Matching a wanted ionisation energy within a set of sheets that contain aluminium

Among 13 sheets that contain aluminium, one with an ionisation energy of 6.0 eV, within 0.1 eV, is sought. Calculations with PBEsol in GPAW 26.7.0 are run one candidate at a time. We start from known values of the band gap. Earlier calculations give them for all candidates, as listed below.

```
candidate      band gap (eV)
AlBP2                   1.64
AlBAs2                  1.43
AlTe                    1.50
Al8Te2Se5S              1.71
Al4GaInTe3Se3           1.90
AlP                     2.27
MgAl2S4                 2.00
Al6TeSe3S2              1.94
AlGa3Te4                1.11
CaAl2S4                 1.66
AlClO                   5.90
AlBSb2                  0.74
Al3P2N                  1.85
```

We choose candidates using a trend in earlier results for sheets that contain aluminium. In these, the ionisation energy is mostly higher when the band gap is larger.

1. We start with AlBP2, which gives 5.3 eV.
2. Too low. A crystal with a larger band gap is next. AlP has 2.27 eV and gives 5.4 eV.
3. This is too low, so the next candidate has a larger band gap: AlClO, with 5.90 eV. It gives 7.8 eV.

The search ends without a match. From the results so far and the search rule, the wanted crystal should have a band gap between 2.27 eV and 5.90 eV. No untried candidate lies in that range. The closest result was that of AlP, at 5.4 eV.